Which of 9 crystals that contain hafnium has a basal-plane product of resistivity and mean free path of 8.85 ×10⁻¹⁶ Ω m², within 0.40 ×10⁻¹⁶ Ω m²? To answer this, PBEsol calculations are run in VASP on one candidate after another.

For each candidate, the volume per atom is already known from earlier calculations. These values are listed below.

| candidate | structure | volume per atom (Å³) |
|---|---|---|
| Hf2Cu | I4/mmm | 18.0 |
| Hf2TiC2N | P-3m1 | 11.2 |
| HfAl3 | I4/mmm | 16.8 |
| HfTi2CN2 | P3m1 | 10.3 |
| Hf2NbN3 | P-3m1 | 11.0 |
| HfTaV2Ge2 | P4mm | 15.4 |
| Hf2GaC | R-3m | 15.8 |
| HfWC | P3m1 | 13.8 |
| HfNb2N3 | I4/mmm | 10.8 |

Earlier results for crystals that contain hafnium indicate that a larger volume per atom mostly goes together with a larger basal-plane product of resistivity and mean free path. The choice of candidates was based on this.

The search begins with HfTaV2Ge2, for which the calculation gives 14.48 ×10⁻¹⁶ Ω m². Since the result lies above the target, the next candidate should have a smaller volume per atom. This is HfWC, with 13.8 Å³, and its calculation gives 53.64 ×10⁻¹⁶ Ω m². For HfWC, the value moved away from the target rather than towards it. The volume per atom therefore does not determine the outcome on its own, and the search goes on. With the result too high, HfTi2CN2 is chosen next for its smaller volume per atom of 10.3 Å³. It gives 8.60 ×10⁻¹⁶ Ω m². With this result the search is complete: this crystal is the one that was looked for, and it took three runs to find it.